The question is which of 11 crystals that contain germanium has a density of 9.974 g/cm³, within 0.300 g/cm³. We calculate the density one candidate at a time, with SevenNet-0 in SevenNet 0.13.0.

Each candidate's mean atomic mass is known in advance. Here they are.

| candidate | structure | mean atomic mass (u) |
|---|---|---|
| Si3GeC2 | C2 | 30 |
| W3Si5Ge | Fmm2 | 85 |
| Mn3ZnGe2 | P6/mmm | 63 |
| SiGeO4 | Pmmm | 27 |
| CoWGe | P-62m | 105 |
| SiGePb4 | P4/mmm | 155 |
| NiGeAs | half-Heusler | 69 |
| Nb3CoPd2Ge3 | Amm2 | 85 |
| CoNiPd2Si2Ge2 | Pm | 66 |
| ReGe2 | C2/m | 110 |
| Si9Ge | R3m | 33 |

In earlier results for crystals that contain germanium, the mean atomic mass and the density mostly rise together: a higher mean atomic mass tends to come with a higher density. This informs which candidate we take.

1. The first candidate is NiGeAs, and its density comes out as 6.967 g/cm³.
2. Since the value is too low, we pick a candidate with a higher mean atomic mass. That is ReGe2, at 110 u, which yields 11.176 g/cm³.
3. The straight line through the two most recent results meets the target at a mean atomic mass near 98 u. So CoWGe is next, at 105 u, and it gives 12.892 g/cm³.
4. With CoWGe, the value went the wrong way despite the rule of thumb. Evidently the mean atomic mass is not the only factor, and the search goes on. We are above the target, so we move to a lower mean atomic mass and take W3Si5Ge (85 u). The result is 10.091 g/cm³.

The search is complete after four runs, since this crystal meets the requirement.